### Setting the pressure to get the target mean nearest-neighbour distance for TiSi2O6 (C222)

The question was what pressure brings the mean nearest-neighbour distance of TiSi2O6 (C222) to 1.629 Å, give or take 0.001 Å. I searched for the answer with rev-vdW-DF2 in CP2K. The settings available to me are 0, 2, 4 and 6 GPa, and nothing in between.

At 0 GPa, the first result was 1.648 Å. The value so far was too high. Since pressure usually brings the atoms closer together, I knew which side to go to, and the next run at 4 GPa gave 1.635 Å. A straight line through the last two runs reaches the target at about 5.8 GPa. The nearest setting I could use was 6 GPa, and it gave 1.629 Å. Close enough to the target, so I stopped here.